This exercise finds the pressure giving AlFeBi2O6 (C2/m) a volume per atom of 10.76 Å³, within 0.02 Å³. All runs are AM05 calculations in SIESTA. Only the settings 0, 2, 4 and 8 GPa are available for runs.

Starting at 2 GPa gives 10.89 Å³. So far the result is too high. We know that pressure lowers the volume per atom. This points to 8 GPa as the next setting, which gives 10.53 Å³. The last two runs define a line that meets the target near 4.2 GPa. Running at 4 GPa, the nearest setting, gives 10.76 Å³. The target is reached at 4 GPa, with 10.76 Å³. This took three runs.